**Strain along [111] under uniaxial stress as a means of adjusting the uniaxial stress of KCl (CsCl type)**

We searched for the strain along [111] under uniaxial stress at which the uniaxial stress of KCl (CsCl type) equals 0.151 GPa to within 0.040 GPa. All runs used PBEsol as implemented in Quantum ESPRESSO. Runs can be performed at -2, -1, +1 and +2 %, and at no other setting.

A first calculation at +2 % yielded 0.309 GPa. So far the result is too high. It is known that more stretching needs more tensile stress. The search therefore moves to -1 %. There the value is -0.248 GPa. A straight line through the last two runs reaches the target at about +1.1 %. The nearest available setting is +1 %, which gave 0.167 GPa. This meets the tolerance. In total, the search required three runs.